## The minimum direct gap of crystals that contain niobium and the search for a target value

Among 14 crystals that contain niobium, we search for one with a minimum direct gap of 2.329 eV within 0.100 eV, calculating each candidate separately with PBEsol in VASP.

Earlier calculations give the following values of mean nearest-neighbour distance for the candidates.

| candidate | structure | mean nearest-neighbour distance (Å) |
|---|---|---|
| Lu3NbO7 | Pnma | 2.063 |
| Nb2ZnCdSe7 | C2 | 2.416 |
| Y3NbO7 | Pnma | 2.082 |
| Sr3Nb4Pb3S16 | C2/m | 2.400 |
| Ba3SrTaNbS9 | P3m1 | 2.580 |
| Ba3Nb2PbO9 | P-3m1 | 2.167 |
| BaSrScNbO6 | R3 | 2.133 |
| NaNbO3 | P4mm | 2.041 |
| K3TaNb2O9 | P4mm | 2.111 |
| KNbO2 | P6_3/mmc | 2.257 |
| Li2NbCo3O8 | R-3m | 1.905 |
| KLiNb2O6 | C2 | 2.023 |
| Li2NbVO6 | Amm2 | 1.816 |
| NbCoPb | half-Heusler | 2.588 |

For crystals that contain niobium, earlier results show that a larger mean nearest-neighbour distance mostly goes with a smaller minimum direct gap, and the choice of candidates followed this trend.

Li2NbCo3O8 is calculated first, with a result of 0.765 eV.

The value lies below the target. The next candidate, Li2NbVO6, has a smaller mean nearest-neighbour distance of 1.816 Å and gives 2.247 eV.

This crystal meets the target within the tolerance, which ended the search after two runs.